Which of the 14 crystals of four elements has a band gap of 1.9 eV? A result within 0.2 eV is accepted, and the band gap is obtained for each candidate separately from PBE calculations in GPAW with local orbitals. The crystal structures had been relaxed with r2SCAN before these calculations were made. The mean atomic mass of each candidate is already known and is listed below.

```
candidate    structure  mean atomic mass (u)
Ti3TaSi4Ge4         C2                    61
ZrHfTi2O8         Pmmm                    41
Sc5ZrGaTe2        Amm2                    71
Y2SiGeO7            Cm                    36
MgZn8CdSe10       P3m1                    72
YInSi2O7            C2                    34
K2LiVS4           Fddd                    33
SiGe2SnO8           C2                    35
Sc4Zr2VTe2        Amm2                    74
Rb2LiVS4          Fddd                    45
HfNb2Mo3N6        P3m1                    61
YScSi2O7            C2                    27
ScZr5VTe2         Amm2                    90
Ca8MgCdSe10       P3m1                    62
```

Among crystals of four elements, a higher mean atomic mass has mostly been found to go with a smaller band gap. The choice of candidates is guided accordingly.

A first calculation is made for Y2SiGeO7, giving 4.5 eV. The value lies above the target. A candidate with a higher mean atomic mass is therefore needed, and Ca8MgCdSe10, with 62 u, is calculated, giving 1.2 eV. This is too low, so a crystal with a lower mean atomic mass is taken next: Ti3TaSi4Ge4, whose mean atomic mass is 61 u. It gives 0.0 eV. Against expectation, Ti3TaSi4Ge4 has taken the search further from the target. Thus the mean atomic mass alone does not decide the outcome, and further candidates must be tried. Since the result falls short of the target, the next candidate should have a lower mean atomic mass. ZrHfTi2O8 is chosen (41 u), and 1.8 eV is obtained. The crystal sought has thus been found, after four runs.